We search 14 crystals with the cubic perovskite structure that contain oxygen for a minimum direct gap of 3.92 eV, within 0.10 eV, and calculate the minimum direct gap for one candidate at a time with G0W0@LDA in ABINIT 10.8.3. The calculations use crystal structures that we relax beforehand with PBEsol.

The following table gives the mean atomic mass for each candidate, which is known before the search.

```
candidate  mean atomic mass (u)
KNbO3                     36.00
CaSnO3                    41.36
SrZrO3                    45.37
AgNbO3                    49.75
BaTiO3                    46.64
KTaO3                     53.61
SrTiO3                    36.70
BaZrO3                    55.31
SnPbO3                    74.78
SrHfO3                    62.82
NaTaO3                    50.39
SrSnO3                    50.87
CaTiO3                    27.19
CaHfO3                    53.31
```

Earlier results show a trend for crystals with the cubic perovskite structure that contain oxygen. When their mean atomic mass is higher, their minimum direct gap is mostly larger as well, so I let this guide the choice.

Our first calculation treats SrZrO3 and gives a minimum direct gap of 5.54 eV.

With the result above the target, we turn to a lower mean atomic mass. The candidate CaTiO3 has a mean atomic mass of 27.19 u and gives 3.96 eV.

The search stops here, after two runs, because this crystal meets the target closely enough.